## Adjusting biaxial strain in the (001) plane to reach a target mean nearest-neighbour distance in Zn3CdTe2S2 (P-4m2)

The aim is to find the biaxial strain in the (001) plane at which the mean nearest-neighbour distance of Zn3CdTe2S2 (P-4m2) reaches 2.519 Å, within 0.001 Å, using PBE calculations in Quantum ESPRESSO. For now, the runs are limited to the settings -1.6, -0.8, 0, +0.8 and +1.6 %.

The search begins at 0 %, which gives 2.525 Å.

Our value at this stage is too high, and stretching a crystal usually moves its atoms apart. The next setting is therefore -0.8 %, with a result of 2.519 Å. Being within the tolerance, this result concludes the search.